## Searching crystals of space group P-6m2 for a chosen bulk modulus

The goal here is to find, among 11 crystals of space group P-6m2, a crystal with a bulk modulus of 70.7 GPa, within 8.0 GPa. Each candidate is calculated separately with SevenNet-l3i5 in SevenNet.

From earlier calculations, the candidates have the following values of volume per atom.

| candidate | volume per atom (Å³) |
|---|---|
| In2CO | 15.753 |
| Ta2V3C5 | 10.118 |
| Na2NbZnO4 | 14.365 |
| Fe2BiP | 16.063 |
| TaMoC2 | 10.979 |
| Ir6GePb | 15.641 |
| ScGaIn2O6 | 12.630 |
| Y4As2S3 | 25.734 |
| Mo2AlC | 13.406 |
| Al2Co3Ni3 | 11.356 |
| ZnCr4SnC2 | 12.016 |

For crystals of space group P-6m2, a larger volume per atom has mostly gone together with a lower bulk modulus in earlier results, and this helps us decide which candidate to try.

We begin with Fe2BiP. Its bulk modulus comes out as 100.5 GPa. Since the result is above the target, we look for a larger volume per atom. Y4As2S3, at 25.734 Å³, gives 68.8 GPa. This result meets the tolerance, so this crystal is the one we wanted.